Finding the biaxial strain in the (010) plane that gives HfTi3O8 (Cmmm) a chosen minimum direct gap

Let me now determine at which biaxial strain in the (010) plane the minimum direct gap of HfTi3O8 (Cmmm) equals 1.984 eV to within 0.010 eV. I calculate it with PBE, running Quantum ESPRESSO 7.5. I can only run the calculation at 0, +1.5, +3 and +4.5 %, so I will restrict the search to these settings.

To start, I take +3 % and get 1.942 eV.

This falls short of the target. To see which way the value moves, I add a run at +1.5 % and get 2.011 eV.

The target 1.984 eV lies between the results for +1.5 % and +3 %, which are neighbouring settings, but neither is close enough. The nearer of the two is +1.5 %, with 2.011 eV. A straight line between them would reach the target at about +2.1 %.